This search asks which thickness of a film with (001) faces gives VNi2 (Immm) a density of states near the Fermi level of 1.41 states/eV per atom, within 0.04 states/eV per atom. The calculations are done with PBE in Quantum ESPRESSO. Before these calculations, all structures had been relaxed with PBEsol. Runs can be done at 3.8, 7.5, 11.3 and 15 Å, but not at any setting in between or beyond.

Our starting point is 11.3 Å, which gives 1.20 states/eV per atom. Since the result is too low and the direction is not yet known, we make a second run at 7.5 Å. The result is 1.41 states/eV per atom. That meets the target of 1.41 states/eV per atom. The search is complete after two runs.